Selecting from crystals that contain indium by formation energy

This search looks for a crystal with a formation energy of -1.2660 eV/atom, within 0.0800 eV/atom, among 15 crystals that contain indium. The formation energy is calculated with WC in SIESTA 5.4.2, one candidate at a time.

For each candidate, the mean nearest-neighbour distance is already known from earlier calculations. The table shows these values.

```
candidate   structure  mean nearest-neighbour distance (Å)
GaInHgTe4         I-4                                 2.72
InAu2        P6_3/mmc                                 2.78
GaIn3SbP3        Pmm2                                 2.52
ScInSi2O7          C2                                 1.73
In4AgAu        P4/mmm                                 2.86
AlIn5N6          P31m                                 2.06
YIn3N4          Pm-3m                                 2.37
AlGaIn2O6          Cm                                 1.93
InCuAgAu       P4/mmm                                 2.76
Al2Ga3InN6       P31m                                 1.94
InP3             R-3m                                 2.34
Sc4AlIn3N8         Cm                                 2.21
In4NiAu        P4/mmm                                 2.71
Al2Ga3InN6         Cm                                 1.93
AlIn3N4           R3m                                 2.06
```

Among crystals that contain indium, a larger mean nearest-neighbour distance mostly goes with a higher formation energy. The search uses this to choose the next candidate.

The first candidate is InAu2. Its formation energy comes out as -0.1010 eV/atom.

This result is too high. The next candidate therefore has a smaller mean nearest-neighbour distance. It is Sc4AlIn3N8, with a mean nearest-neighbour distance of 2.21 Å. Its result is -1.3023 eV/atom.

This crystal meets the tolerance. The search among candidates is complete.